# Thickness of a film with (010) faces as a means of setting the density of states near the Fermi level of FeNiPd (Imm2)

The following runs, performed with PBEsol in VASP, seek the thickness of a film with (010) faces that brings the density of states near the Fermi level of FeNiPd (Imm2) to 1.32 states/eV per atom, with a tolerance of 0.01 states/eV per atom. Calculations are available only at the following settings: 3.5, 5.3, 7 and 8.8 Å.

The search begins at 5.3 Å, where the result is 1.23 states/eV per atom. The value is too low, and one run alone does not indicate how the setting should change. A second calculation at 8.8 Å yields 1.07 states/eV per atom. As the last step increased the distance from the target, the direction is reversed and a run at 3.5 Å follows. It yields 1.32 states/eV per atom. The deviation from the target is within the tolerance, and the search stops here.